Calculations with PET-MAD-S 1.6, run in UPET, are used to find the share of Ge replaced by Bi at which SiGe (Cm) has a lattice parameter c of 9.740 Å to within 0.006 Å. Only the following settings can be calculated: 0, 4, 6.67 and 10 %.

The first run, at 4 %, gives 9.663 Å.

The result falls short of the target. To find the direction, a second run is made at 10 %, which gives 9.736 Å. That meets the target of 9.740 Å within the tolerance, and the search stops after two runs.